The task is to find, among 11 crystals that contain thallium, a crystal with a formation energy of −0.4361 eV/atom, to within 0.0100 eV/atom. Each candidate is calculated separately with r2SCAN+D3(BJ) in VASP. The mean atomic mass needs no new calculation. Its values for all candidates are:

| candidate | structure | mean atomic mass (u) |
|---|---|---|
| TlAgO2 | R-3m | 86.1 |
| Ga4Tl4Se7S | P3m1 | 105.1 |
| GaTlTeSe | P6_3mc | 120.2 |
| BaSrTl4O4 | P2/m | 110.6 |
| GaTlSeS | P-6m2 | 96.3 |
| Al3Tl3TeSe5 | Cm | 101.4 |
| Tl2Pt4Bi3I3 | Cm | 183.1 |
| GaTlS2 | P-6m2 | 84.6 |
| Ga3Tl3TeSe5 | Cm | 112.1 |
| Ga2Tl2TeSe3 | P3m1 | 114.1 |
| GaTlS2 | P3m1 | 84.6 |

Earlier results for crystals that contain thallium show that those with a higher mean atomic mass mostly have a higher formation energy. This guides the choice of the next candidate.

Starting with BaSrTl4O4, we get −1.6243 eV/atom.

Since the value is below the target, the next choice is Tl2Pt4Bi3I3, whose mean atomic mass is higher at 183.1 u. The result is −0.3374 eV/atom.

The value is too high. GaTlTeSe, with a lower mean atomic mass of 120.2 u, comes next and gives −0.2887 eV/atom.

GaTlTeSe does not follow the rule of thumb: its result lies further from the target. Other factors besides the mean atomic mass matter, so we continue. Since the value is above the target, the next choice is Ga3Tl3TeSe5, whose mean atomic mass is lower at 112.1 u. The result is −0.4319 eV/atom.

The result matches the target of −0.4361 eV/atom, so this is the crystal sought. The search ends after four runs.